### The electron affinity across films that contain titanium: looking for a given value

Among 11 films that contain titanium, one with an electron affinity of 4.8 eV is wanted. Results within 0.1 eV count as a match. The electron affinity comes from PBEsol calculations in GPAW, done for one candidate after another.

We begin with known values. The following table gives the band gap of each candidate from earlier calculations.

| candidate | crystal structure | film | band gap (eV) |
|---|---|---|---|
| ZrTiO4(110) | C2/m | 3.6 Å | 3.685 |
| MgTiO3(11-20) | R-3 | 10.1 Å | 2.958 |
| Sc2TiSiO7(010) | Cm | 8.7 Å | 3.874 |
| Sr2HfTiO6(100) | I4/m | 5.6 Å | 3.615 |
| TiSiO4(110) | Imm2 | 9.7 Å | 0.883 |
| TiZnO3(0001) | R-3 | 18.4 Å | 3.095 |
| Ti2CO2(100) | I-4m2 | 9.8 Å | 0.178 |
| TiGeO4(100) | Imm2 | 3.7 Å | 3.622 |
| TiTl2F6(11-20) | P-3m1 | 8.8 Å | 3.670 |
| TiO2(101) | P4_2/mnm | 9.9 Å | 2.032 |
| TiGe2O6(001) | C2/c | 5.2 Å | 2.858 |

The choice of candidate follows earlier results. For films that contain titanium, the electron affinity mostly falls as the band gap rises. First, TiZnO3(0001) is calculated. The result is 3.4 eV. Since the value is too low, the search moves to a smaller band gap. The next candidate is TiSiO4(110), with 0.883 eV. It gives 5.3 eV. The value lies above the target. A crystal with a larger band gap is therefore next. This is TiO2(101), at 2.032 eV. The result is 4.7 eV. This crystal meets the target. No further candidates need to be checked.